**Screening of crystals that contain bromine by density**

A density of 4.200 g/cm³, within 0.060 g/cm³, is the target of this search among 10 crystals that contain bromine. For each candidate, the density is obtained from a separate SevenNet-0+D3(BJ) calculation in SevenNet 0.13.0.

The candidates are listed below together with their mean atomic mass, which is known beforehand.

\begin{tabular}{lrr}
\hline
candidate & structure & mean atomic mass (u) \\
\hline
Sc2H3Br3 & R32 & 41.58 \\
Bi2BrClO2 & P2\_1/m & 94.22 \\
RbBr & rock salt & 82.69 \\
Rb2SnBr6 & Fm-3m & 85.45 \\
LiBr & CsCl type & 43.42 \\
Cs3I2Br & P4/mmm & 122.07 \\
LiScBr4 & Cmmm & 61.92 \\
Cs2AgBiBr6 & I4/mmm & 106.21 \\
Li6PBrO5 & F-43m & 17.89 \\
C5Br4 & P2\_1/c & 42.19 \\
\hline
\end{tabular}

Candidates are selected using a trend found in earlier results for crystals that contain bromine: those with a higher mean atomic mass mostly have a higher density.

The calculation of Li6PBrO5 is carried out first and gives 2.742 g/cm³. This result is below the target, so a crystal with a higher mean atomic mass is taken next: LiBr, whose mean atomic mass is 43.42 u. It gives 3.568 g/cm³. A linear estimate from the last two results places the target near a mean atomic mass of 62.95 u. The closest remaining candidate is LiScBr4, at 61.92 u, which yields 3.851 g/cm³. From the last two results, a linear estimate points to a mean atomic mass of roughly 84.73 u. Among those left, Rb2SnBr6 is closest with 85.45 u. It returns 4.238 g/cm³. This crystal is therefore accepted as the one looked for, and the search is concluded.